Selection from crystals that contain indium by band gap

The task is to find, among 13 crystals that contain indium, a crystal with a band gap of 4.1 eV, within 0.1 eV. Candidates are calculated one at a time with HSE06 in VASP. The calculations used structures previously relaxed with r2SCAN. Each candidate is listed below with its mean atomic mass, which is already known.

| candidate | structure | mean atomic mass (u) |
|---|---|---|
| ScGa2In3N6 | C2 | 51.1 |
| In6SbAs2P3 | Cm | 87.8 |
| YSc2InN4 | R-3m | 43.7 |
| In2S3 | I4_1md | 65.2 |
| GaInSe2 | I222 | 85.6 |
| GaInSbN | Pmm2 | 80.1 |
| AlGa3In2As6 | Cm | 76.3 |
| ScAl4GaIn2O12 | P1 | 32.2 |
| AlIn7As8 | P-42m | 89.4 |
| AlInAsP | P3m1 | 61.9 |
| Al2InAsP2 | P3m1 | 50.9 |
| Al5In3As4P4 | P1 | 56.4 |
| Hf2InPt2Sb | I-42d | 164.0 |

In earlier results for crystals that contain indium, the band gap is mostly smaller when the mean atomic mass is higher. This relation is used to select the next candidate.

1. The calculation for Al2InAsP2, chosen first, gives a band gap of 2.1 eV.
2. The result is too low. The next candidate, ScAl4GaIn2O12, has a lower mean atomic mass (32.2 u) and gives 4.1 eV.

The result agrees with the target of 4.1 eV within the tolerance. The search ends with this crystal.